## Finding the pressure that gives Hf3TiO8 (P2/m) a chosen band gap

We seek the pressure at which Hf3TiO8 (P2/m) has a band gap of 2.236 eV, within 0.005 eV. The calculations use PBE in CP2K 2026.2. The available settings are 0, 1.5, 3 and 6 GPa. No others can be used.

We start at 0 GPa. The result is 2.212 eV. An extreme setting was tried first. The value there is too low. Only one direction is left open. Setting 3 GPa is run next. It yields 2.258 eV. Draw a straight line through the last two points. It meets the target near 1.6 GPa. At 1.5 GPa, the closest setting, we get 2.235 eV. This matches the target of 2.236 eV within the tolerance. The search ends after three runs.